Search over share of Te replaced by Se for a target lattice parameter c in Cd3HgTe3S (R3m)

Calculations with PET-OMat-S+D3(BJ) in UPET were run to find the share of Te replaced by Se that brings the lattice parameter c of Cd3HgTe3S (R3m) to 10.66 Å, within 0.02 Å. Runs are restricted to 0, 33.3, 66.7 and 100 %, and no intermediate settings can be computed.

At 0 %, the first run gives 10.91 Å. A value that is too high, from a first run at an extreme setting, leaves settings on one side only. Next in line was 33.3 %, which gave 10.79 Å. The last two runs, joined by a straight line, point to about 69 %. Taking the nearest setting, 66.7 %, gives 10.66 Å. The target of 10.66 Å is met within the tolerance, and no further runs are needed.